# Setting the band gap of HfTiAs2Br2 (single layer) by varying the biaxial strain in its plane

For HfTiAs2Br2 (single layer), the biaxial strain in its plane giving a band gap of 1.50 eV (within 0.01 eV) is determined by a series of PBE+U runs in Quantum ESPRESSO. Relaxation of the structures had been carried out beforehand with PBE. Calculations are available for 0, +1, +2 and +4 % only.

The first calculation, at 0 %, results in 1.36 eV.

Since the value at the extreme setting was already too low, the search is limited to the settings on one side. +2 % is tried next and gives 1.50 eV. This is within the tolerance, and the search is ended.